## Selecting one of the crystals of space group Amm2 that contain oxygen by its mean nearest-neighbour distance

The search covers 14 crystals of space group Amm2 that contain oxygen. Target: a mean nearest-neighbour distance of 2.101 Å, within 0.030 Å. Each run is one rev-vdW-DF2 calculation in VASP for one candidate. We already have the mean atomic mass for all candidates. They are listed here.

```
candidate   mean atomic mass (u)
CrWO6                       41.5
MgGe3O4                     38.3
Sn6SeO5                     72.6
MoSeO6                      33.9
CrNiO4                      29.1
ReMoO6                      47.3
AgAu3O8                     68.9
NbSn2SbO6                   54.8
Cr3AlCl4O4                  32.4
Te3Se4O5                    64.9
RbInH2O2                    39.1
CoNiO4                      30.3
KInH2O2                     31.3
Ba3PbO4                     85.4
```

Earlier results for crystals of space group Amm2 that contain oxygen give a useful rule. A higher mean atomic mass mostly comes with a larger mean nearest-neighbour distance. So the mean atomic mass guides the choice.

The first candidate is CoNiO4. Its mean nearest-neighbour distance comes out at 1.852 Å.

The result is below the target. Next: a crystal with a higher mean atomic mass, namely ReMoO6 (47.3 u). Result: 1.811 Å.

ReMoO6 breaks the rule of thumb. Its result moved away from the target. Clearly mean atomic mass is not the only factor. We go on. Since the result is too low, we choose a crystal with a higher mean atomic mass. This is Te3Se4O5, at 64.9 u. Its result is 2.092 Å.

So this is the crystal we were looking for.